## Search over strain along [11-20] under uniaxial stress for a target transverse strain of CdPbSeS (P3m1)

Target: transverse strain of CdPbSeS (P3m1) equal to 0.339 % (tolerance 0.030 %). Varied: strain along [11-20] under uniaxial stress. Method: PBE, GPAW 26.7.0. No runs are provided outside the set -1, -0.5, +0.5 and +1 %.

Run 1: -0.5 %, result 0.168 %.

The current value is too low. Since a crystal that is stretched in one direction usually shrinks across it, the next setting is -1 %, which gives 0.338 %. That lies within the tolerance, so no further runs are made.